At which thickness of a film with (11-20) faces does the electron affinity of CdO (wurtzite) come to 5.335 eV, within 0.030 eV? Calculations with PBEsol in VASP 6.6.1 give the answer. Calculations are available only at the following settings: 3.6, 5.4, 7.2 and 9.1 Å.

The search begins with a run at 7.2 Å. The result is 5.277 eV. Too low. Since one point says nothing about the direction, we make a second run at 5.4 Å, which gives 4.966 eV.

This step took us away from the target, so we go to the other side, to 9.1 Å. The result is 5.352 eV. With this result the target of 5.335 eV is met, and the search ends.